I now ask what pressure brings the mean nearest-neighbour distance of WCS (C2/m) to 2.0491 Å, allowing a tolerance of 0.0010 Å. To find out, I carried out a series of r2SCAN calculations in GPAW 26.7.0. The available data are limited to the settings 0, 2.5, 5, 7.5 and 10 GPa.

At 5 GPa, the starting point, the result is 2.0591 Å.

The search has so far produced a value that is too high. As pressure usually brings the atoms closer together, the setting to try next is 10 GPa. Its result is 2.0489 Å. This meets the target of 2.0491 Å within the tolerance, which concludes the search.